### Finding the pressure at which Sn (I4_1/amd) has the wanted c-axis product of resistivity and mean free path

The question for Sn (I4_1/amd) is at which pressure its c-axis product of resistivity and mean free path reaches 8.92 ×10⁻¹⁶ Ω m², within 0.04 ×10⁻¹⁶ Ω m². We answer it with PBE calculations in VASP 6.6.1. The setup allows runs at 0, 2, 4, 6 and 8 GPa only, and nothing in between.

At 0 GPa, the starting point, the result is 9.49 ×10⁻¹⁶ Ω m². The first run already used the setting at the end of the range, and its value came out too high. Only settings on one side remain, so the next run used 2 GPa, which gave 9.35 ×10⁻¹⁶ Ω m².

A linear estimate from the two most recent runs gives about 8.1 GPa. The nearest available setting is 8 GPa, which yields 8.74 ×10⁻¹⁶ Ω m². Drawing a straight line through the last two results puts the target at roughly 6.2 GPa. The next run was therefore at 6 GPa, the nearest available setting, and gives 8.90 ×10⁻¹⁶ Ω m². That result falls inside the tolerance, and the search ends after four runs.